Among 12 crystals of space group P31m, I am looking for one with a Debye temperature of 559.76 K, within 20.00 K. I calculate the Debye temperature one candidate at a time with SevenNet-l3i5 in SevenNet 0.13.0.

For each candidate, the mean nearest-neighbour distance from earlier calculations is listed below.

| candidate | mean nearest-neighbour distance (Å) |
|---|---|
| Zr2TaSi9C12 | 1.9308 |
| Al2Ga3InN6 | 1.9483 |
| Sc5AlN6 | 2.0554 |
| Si5SnC6 | 1.9114 |
| Si6SnC5 | 1.8516 |
| Mg2ZnCd3Te6 | 2.7808 |
| In6AsN5 | 2.2297 |
| Si6Ge5Sn | 2.4379 |
| Tl3As5O9 | 1.9225 |
| B6Sb3As2P | 2.0828 |
| Rb3As5O9 | 1.9769 |
| Si6GeSn5 | 2.5562 |

Among crystals of space group P31m, earlier results show that a larger mean nearest-neighbour distance mostly goes with a lower Debye temperature. I let this guide which candidate to try.

The first calculation, for Si5SnC6, gives 796.34 K. Since the result is too high, I moved to In6AsN5, whose mean nearest-neighbour distance is larger at 2.2297 Å. The result is 304.37 K. Drawing a straight line through the two latest results suggests a mean nearest-neighbour distance of roughly 2.0645 Å. The closest remaining crystal is Sc5AlN6, at 2.0554 Å, which yields 569.20 K. This crystal meets the target of 559.76 K, and I stopped the search here.